The question is at which pressure the minimum direct gap of Ge3N4 (P31c) reaches 3.2 eV, within 0.1 eV. I answered it with PBE+D3(BJ) calculations in CP2K 2026.2. The crystal structures come from a prior PBEsol relaxation. The only settings I can do runs at are 0, 4, 8 and 16 GPa.

At 0 GPa the first calculation gives 2.4 eV. A run at one limit of the range gave a value that is too low. The search can only move inward from there. Next comes 4 GPa, with a result of 2.6 eV.

Linearly, the last two runs point to about 16.0 GPa. I used 16 GPa, the nearest available setting, which comes out at 3.2 eV. That falls inside the tolerance, and the search took three runs in total.